### Matching a wanted ionisation energy across sheets that contain sulfur

The task: find one of 11 sheets that contain sulfur whose ionisation energy is 6.51 eV, within 0.07 eV. We calculate candidates one by one with WC in GPAW 26.7.0.

Here is the band gap of each candidate, as known from earlier calculations.

| candidate | band gap (eV) |
|---|---|
| Ga6TeSe3S2 | 2.20 |
| Sn2SeS | 0.83 |
| PtSnS4 | 1.19 |
| PdS2 | 1.27 |
| TiSnS4 | 0.00 |
| HfSnS4 | 0.25 |
| HfPtS4 | 0.81 |
| ZrPtS4 | 0.72 |
| Bi2S3 | 0.99 |
| Sb2S3 | 0.62 |
| Tl2S | 1.25 |

The choice follows a trend from earlier results for sheets that contain sulfur: a larger band gap mostly comes with a lower ionisation energy.

1. We start with Sb2S3. The result is 5.80 eV.
2. Too low. TiSnS4 has a smaller band gap, 0.00 eV. Its result is 6.49 eV.

This crystal fits the target of 6.51 eV. We end the search here.